The mean nearest-neighbour distance of LiTaO3 (R3c) as a function of strain along [11-20] under uniaxial stress

For LiTaO3 (R3c) I wanted the strain along [11-20] under uniaxial stress at which the mean nearest-neighbour distance reaches 1.9374 Å, within 0.0005 Å. I searched for it with r2SCAN calculations in the unnamed plane-wave code. Runs can be done at -1.5, -0.75, 0, +0.75 and +1.5 % and at no other setting.

My first run was at 0 %. It gave 1.9360 Å. The value so far is too low. Since stretching a crystal usually moves its atoms apart, I moved to +1.5 %, which gave 1.9384 Å. Drawing a straight line through the last two results, I expected the target near +0.88 %. The closest setting I could use was +0.75 %, which gave 1.9372 Å. Since this lies within the tolerance, no further runs were needed. The search took three runs in total.

The table below lists every run described above, in the order in which I made them.

| strain (%) | mean nearest-neighbour distance (Å) |
|---|---|
| 0 | 1.9360 |
| 1.5 | 1.9384 |
| 0.75 | 1.9372 |